### Selecting from crystals of space group P-43m by volume per atom

Aim: among 10 crystals of space group P-43m, find one with a volume per atom of 29.8 Å³, within 0.6 Å³. Candidates are calculated one by one with PBE in the unnamed plane-wave code.

The mean atomic mass is already known for each candidate:

| candidate | mean atomic mass (u) |
|---|---|
| Cd4Te3Se | 113.9 |
| Zr4Ni3PdSn4 | 93.5 |
| Si4GeSn3 | 67.6 |
| NbCu3S4 | 51.5 |
| LaGd3Pt4Bi4 | 185.6 |
| Zn4TeS3 | 60.7 |
| MgZn3O4 | 35.6 |
| CuAg3I4 | 111.8 |
| Ca4MgGe4Pb3 | 91.4 |
| Cd4Cu4AsP3 | 72.6 |

Earlier results for crystals of space group P-43m show that a higher mean atomic mass mostly goes with a larger volume per atom. This guides the choice of the next candidate.

The first candidate, NbCu3S4, gives 21.3 Å³.

Being below the target, this result points to a crystal with a higher mean atomic mass. CuAg3I4, whose mean atomic mass is 111.8 u, gives 34.1 Å³.

A straight line through the last two results puts the target at a mean atomic mass of about 91.5 u. Nearest among those left: Ca4MgGe4Pb3 (91.4 u), giving 29.7 Å³.

This crystal is the one sought. Search complete.